Which strain along [001] under uniaxial stress yields a minimum direct gap of 3.65 eV (within 0.01 eV) for LaAlO3 (Imma)? We answer with PBEsol calculations in Quantum ESPRESSO 7.5. The set of possible settings consists of -1, 0, +1 and +2 % and nothing in between.

A first run at -1 % returns 3.83 eV. We start at the end of the available settings, and the value comes out too high. The remaining settings all lie on one side, so we take 0 % next and find 3.79 eV. Still short of the target, we step further to +2 %, which returns 3.65 eV. We accept this result, since it falls within the tolerance around the target 3.65 eV. The search ends after three runs.